Screening crystals of three elements for a target entropy at 298 K

We look among 12 crystals of three elements for one with an entropy at 298 K of 30.7 J/(K·mol of atoms), within 1.0 J/(K·mol of atoms). The candidates are calculated one after the other with PBEsol, using Quantum ESPRESSO.

Previous calculations provide the volume per atom of each candidate, and the table below gathers them together.

| candidate | volume per atom (Å³) |
|---|---|
| LaSc3As4 (Pm-3m) | 22.319 |
| Zr2CN (P4/mmm) | 12.248 |
| Al2HgS4 (I-4) | 22.116 |
| BPSe4 (I-4) | 22.250 |
| AlCuIr2 (P4/mmm) | 13.010 |
| KLaO2 (R-3m) | 18.203 |
| ScTi3Ru4 (Im-3m) | 14.506 |
| SrPb3Se4 (Pm-3m) | 28.764 |
| Zn2SO (P-4m2) | 15.102 |
| NaNbO3 (R3c) | 11.965 |
| CsRb2I3 (P-3m1) | 42.830 |
| Zn2AgAu (Heusler) | 15.124 |

For crystals of three elements, previous results indicate that the entropy at 298 K is mostly higher where the volume per atom is larger. The search makes use of this when choosing the next crystal. For the first candidate, Zr2CN, the entropy at 298 K comes out at 17.3 J/(K·mol of atoms). Since the value falls short of the target, the next candidate should have a larger volume per atom. This is Al2HgS4, at 22.116 Å³, which yields 29.0 J/(K·mol of atoms). From the last two results, a straight line suggests a volume per atom of about 23.550 Å³. The remaining candidate closest to this is LaSc3As4 (22.319 Å³), giving 33.3 J/(K·mol of atoms). Since the value exceeds the target, the next candidate should have a smaller volume per atom. This is BPSe4, at 22.250 Å³, which yields 30.6 J/(K·mol of atoms). The result fits the target, so this is the crystal in question. In all, four runs were made.